## Picking a crystal by its lattice parameter b: a look at crystals of space group P2_1/m that contain nitrogen

Which of 8 crystals of space group P2_1/m that contain nitrogen has a lattice parameter b of 3.119 Å, within 0.020 Å? To find out, we calculate the lattice parameter b with optB88-vdW in CP2K 2026.2, one candidate at a time.

The table below gives the mean atomic mass, which is known for all candidates:

```
candidate,mean atomic mass (u)
BaCSIN,64.5
Si2PbN4,45.6
Sc3AlN4,27.2
Si2SnN4,33.0
Si2GeN4,26.4
ZrSi2N4,29.1
HfTiBr2N2,69.0
HfSi2N4,41.5
```

Earlier results for crystals of space group P2_1/m that contain nitrogen offer a useful guide: those with a higher mean atomic mass mostly have a larger lattice parameter b as well. Our first calculation, for ZrSi2N4, gives 3.072 Å. The value lies below the target. A crystal with a higher mean atomic mass should help, so Si2SnN4 (33.0 u) is next, giving 3.086 Å. A straight line through the last two results puts the target at a mean atomic mass of about 42.2 u. Of the crystals left, HfSi2N4 comes closest, at 41.5 u, and it gives 3.069 Å. With HfSi2N4, the value moved away from the target rather than toward it. The mean atomic mass is a guide, not the whole answer, so we carry on. Since the value falls short, we look for a higher mean atomic mass and choose Si2PbN4, with 45.6 u. Its result is 3.124 Å. This is the crystal we were looking for.